# Picking out a crystal with the right maximum zone-centre phonon frequency without LO shift from crystals of two elements

Which of these 13 crystals of two elements has a maximum zone-centre phonon frequency without LO shift of 190.01 cm⁻¹, to within 10.00 cm⁻¹? To find out, we calculate the maximum zone-centre phonon frequency without LO shift for one candidate at a time, using r2SCAN in VASP 6.6.1. Here are the candidates together with their mean nearest-neighbour distances, taken from earlier calculations.

```
candidate     structure  mean nearest-neighbour distance (Å)
BaPd2       cubic Laves                               2.9979
Al2Ni         CdI2 type                               2.4564
Mg2C       antifluorite                               2.3446
GaAs           wurtzite                               2.4511
Ir3Si        Cu3Au type                               2.6929
TaPt2            I4/mmm                               2.7428
NbGe        zinc blende                               2.5227
BaTe          rock salt                               3.5434
InTe          rock salt                               3.1151
ZrIr3        Cu3Au type                               2.8003
Al3Mo            I4/mmm                               2.6694
TaAl3            I4/mmm                               2.7113
PdTe          rock salt                               2.7854
```

Let us use what is already known about crystals of two elements. For these crystals, earlier results show that a larger mean nearest-neighbour distance mostly comes with a lower maximum zone-centre phonon frequency without LO shift, and this helps us decide which candidate to try.

First we take InTe, for which the maximum zone-centre phonon frequency without LO shift is 82.30 cm⁻¹. Since the value is too low, a crystal with a smaller mean nearest-neighbour distance is chosen next. This is ZrIr3, with 2.8003 Å, and it gives 206.43 cm⁻¹. The result is above the target. Moving to a larger mean nearest-neighbour distance leads to BaPd2, whose mean nearest-neighbour distance is 2.9979 Å. The calculation gives 185.48 cm⁻¹. This falls within the tolerance, so the search is complete after three runs, and this crystal is our answer.